## Target volume per atom for InAu2 (P6_3/mmc): search over pressure

Using VASP with PBE, we vary the pressure for InAu2 (P6_3/mmc) until its volume per atom comes to 17.6 Å³, within 0.1 Å³. The setting can take the values 0, 5, 10 and 15 GPa, and runs at intermediate settings are not possible.

The search begins at 0 GPa, which gives 19.7 Å³. Setting 10 GPa is tried next and gives 18.2 Å³. The choice follows from the last result being too high, since pressure lowers the volume per atom.

The straight line through the last two results meets the target at roughly 14.0 GPa. Running at the nearest setting, 15 GPa, gives 17.6 Å³. That meets the target of 17.6 Å³ within the tolerance. The search ends after three runs.